Which of the crystals that contain gallium had the mean nearest-neighbour distance we wanted

Here the task was to find, among 11 crystals that contain gallium, a crystal with a mean nearest-neighbour distance of 2.31 Å (tolerance 0.02 Å). We worked through them one by one with r2SCAN+rVV10 calculations in VASP 6.6.1. The mean atomic mass of every candidate was already known and was listed as follows.

| candidate | structure | mean atomic mass (u) |
|---|---|---|
| Ga3SbAsP | P3m1 | 73 |
| Na2AlGaS4 | I-4 | 34 |
| GaInSe3 | R3m | 84 |
| GaSbTeSe2 | R3m | 95 |
| Ga3InAsN3 | P3m1 | 55 |
| Sc3GaN4 | Cmmm | 33 |
| Ga2SbP | P-4m2 | 73 |
| GaInO3 | Pnma | 47 |
| GaB3As2N2 | P3m1 | 35 |
| Ga2HgS4 | I-4 | 67 |
| GaCuO2 | P4mm | 41 |

Earlier work on crystals that contain gallium had shown that a higher mean atomic mass mostly meant a larger mean nearest-neighbour distance, so we chose accordingly.

The first candidate was GaB3As2N2, and its mean nearest-neighbour distance came out as 1.86 Å. With the result below the target, we chose Ga3SbAsP, which had a higher mean atomic mass at 73 u, and got 2.43 Å. The linear estimate from the last two results gave a mean atomic mass of about 65 u for the target. Nearest among the rest was Ga2HgS4, at 67 u, with a result of 2.32 Å. That matched the target of 2.31 Å, and the search ended after three runs.